I looked for a crystal with a basal-plane phonon-limited resistivity at 300 K of 28.74 μΩ cm, within 0.60 μΩ cm, among 8 crystals that contain hafnium, working through them one at a time with r2SCAN in the unnamed code.

The table below lists the Fermi velocity of each candidate, taken from earlier calculations.

| candidate | mean Fermi velocity (×10⁵ m/s) |
|---|---|
| Hf2AlC (R-3m) | 6.05 |
| Hf2GaC (R-3m) | 6.70 |
| ScHfN2 (R-3m) | 8.80 |
| HfTiC (R3m) | 3.25 |
| ZrHfN2 (R-3m) | 8.56 |
| HfNbSi (P3m1) | 4.70 |
| ZrHfCN (R3m) | 8.81 |
| HfTiN2 (R3m) | 4.96 |

Earlier results for crystals that contain hafnium show that those with a higher Fermi velocity mostly have a lower basal-plane phonon-limited resistivity at 300 K, and I used this to guide the choice. The first candidate was Hf2AlC, with a basal-plane phonon-limited resistivity at 300 K of 12.78 μΩ cm. Being too low, the result pointed to a crystal with a lower Fermi velocity. That was HfTiC, at 3.25 ×10⁵ m/s, with a result of 28.40 μΩ cm. This time the result was 28.40 μΩ cm for HfTiC, close enough to 28.74 μΩ cm, and two runs had been enough.